The question is at which pressure the band gap of NaLiB2O4 (I-4) reaches 6.97 eV, within 0.02 eV. I answered it with PBE calculations in SIESTA. The available settings for runs are 0, 1.5, 3, 4.5 and 6 GPa, and no others.

The first run, at 0 GPa, gives 6.75 eV. With the first run at the limit of the range giving a value that was too low, every remaining setting lies on one side of it. Next in line was 3 GPa, which gave 6.96 eV. This lies within the tolerance of the target, which ends the search.